The task is set for TiO2 (P3_221). At which biaxial strain in the (0001) plane does its maximum zone-centre phonon frequency without LO shift come to 955.29 cm⁻¹, within 0.80 cm⁻¹? Calculations with PET-OMAD-S in UPET are used to answer this. Only the settings -0.8, 0, +0.8 and +1.6 % are available for runs.

The search is started at 0 %. The result is 966.92 cm⁻¹. This is too high. From one run, the direction is not known. So a second run is made at -0.8 %. It gives 972.37 cm⁻¹. The last two runs are joined by a straight line. It meets the target at about +1.71 %. At +1.6 %, the nearest setting, 955.68 cm⁻¹ is found. The target of 955.29 cm⁻¹ is therefore reached within the tolerance. The search stops here.